Biaxial strain in the (10-10) plane required for a target mean nearest-neighbour distance in SiGe3 (R3m)

For SiGe3 (R3m), the biaxial strain in the (10-10) plane giving a mean nearest-neighbour distance of 2.3825 Å, within 0.0020 Å, is located through Tersoff calculations in LAMMPS. Permitted settings for the runs are -3, -2, -1 and 0 %. Intermediate values are not available.

The search begins at 0 %, with a result of 2.4122 Å. The value is too high. Since stretching a crystal usually moves its atoms apart, the next run uses -1 %, which gives 2.3971 Å. From a straight line through the last two points, the target lies near -2.0 %. At -2 %, the nearest setting, the result is 2.3824 Å. With this result inside the tolerance, the search ends. It took three runs.

All runs are collected in the following table in the order of execution.

| strain (%) | mean nearest-neighbour distance (Å) |
|---|---|
| 0 | 2.4122 |
| -1 | 2.3971 |
| -2 | 2.3824 |